The question is at which share of S replaced by Se the Young's modulus of SrS (rock salt) reaches 73.9 GPa, within 0.7 GPa. I answered it with PET-OMAD-S calculations in UPET 0.3.1. Settings other than 0, 25, 50, 75 and 100 % cannot be run.

I started at 25 %, which gives 76.1 GPa.

The value is too high. With only one run the direction is unknown, so I tried 0 %, which gives 79.8 GPa.

Drawing a straight line through the last two results puts the target near 40 %. I ran the nearest setting, 50 %, and got 73.4 GPa.

This lies within the tolerance of the target, which ends the search.